At which thickness of a film with (001) faces does the surface energy of HfPtSi (Pnma) come to 2.28 J/m², within 0.01 J/m²? We find out with PBE in VASP 6.6.1. We can run the calculation only at 3.8, 7.6, 11.3 and 15.1 Å.

The first run, at 3.8 Å, gives 2.14 J/m². With the first run placed at the extreme end of the range and its result too low, the search could only move in one direction. 7.6 Å was therefore tried next, giving 2.28 J/m². This is close enough. We end the search here.